# Matching a chosen density among crystals of space group I-42m: a worked exercise

Our target is a density of 2.622 g/cm³, with a tolerance of 0.200 g/cm³. The candidates are 12 crystals of space group I-42m. We compute their densities one by one with r2SCAN in GPAW 26.7.0. The following table lists the mean atomic mass of each candidate, which is known beforehand.

| candidate | mean atomic mass (u) |
|---|---|
| GaCuHg2S4 | 82.84 |
| Si7Ge | 33.65 |
| Cu3PS4 | 43.73 |
| CoCu2SnSe4 | 77.58 |
| Li2CdSiS4 | 35.33 |
| Au3PS4 | 93.77 |
| ZnCu2PbS4 | 65.99 |
| In2CdSnP4 | 73.08 |
| Zr3HfO8 | 48.35 |
| Cu3SbS4 | 55.08 |
| Ag3PS4 | 60.35 |
| TiZnCu2Se4 | 69.53 |

Earlier results for crystals of space group I-42m show a trend. Those with a higher mean atomic mass mostly have a higher density. We use this to guide the choice.

First we take Au3PS4. Its density is 7.311 g/cm³. The result exceeds the target. The next candidate should have a lower mean atomic mass. We take Si7Ge, whose mean atomic mass is 33.65 u, and obtain 2.724 g/cm³. That is close enough to 2.622 g/cm³. This crystal is our answer.